The net spin moment per atom of films that contain iron: a screening study

The task is to find, among 12 films that contain iron, a crystal with a net spin moment per atom of 1.721 μB, within 0.060 μB. Candidates are calculated one at a time with PBE in SIESTA 5.4.2. Structural relaxation preceded these calculations and was carried out with PBEsol.

The density of states near the Fermi level of each candidate is known from earlier calculations and is listed below.

```
candidate          crystal structure                    film  DOS within 0.2 eV of the Fermi level (states/eV per atom)
Fe2NiSi(110)                   F-43m                   3.9 Å                                                      0.792
AlFe2Co(110)                  P4/mmm                   7.7 Å                                                      0.999
Mn2Fe3Ni5B10(010)                  –  7 Å, Mn at the surface                                                      0.539
FeNi(101)                     P4/mmm                   6.1 Å                                                      0.875
ZnFeNi2(110)                    Pmmm                   8.1 Å                                                      0.698
RbFe2Bi2(101)                 I4/mmm                   7.0 Å                                                      0.704
Fe3Ni(111)                Cu3Au type                   4.0 Å                                                      1.109
Fe2NiPt(110)                    Pmmm                   4.2 Å                                                      1.085
FeTe2(010)                      Pnnm                  15.4 Å                                                      0.604
Fe3Ge(111)                Cu3Au type                   4.1 Å                                                      1.042
Fe2Ni3(001)                        –  9 Å, Fe at the surface                                                      1.222
FeCo2(0001)                    P-3m1                  12.1 Å                                                      1.203
```

As a guide, earlier data on films that contain iron show that the net spin moment per atom is mostly larger for those whose density of states near the Fermi level is higher.

1. The search starts with Fe2NiPt(110), which gives 1.810 μB.
2. The result is too high. The next candidate, Fe3Ge(111), has a lower density of states near the Fermi level (1.042 states/eV per atom) and gives 1.766 μB.

This matches the target within the tolerance, so this crystal is the one sought.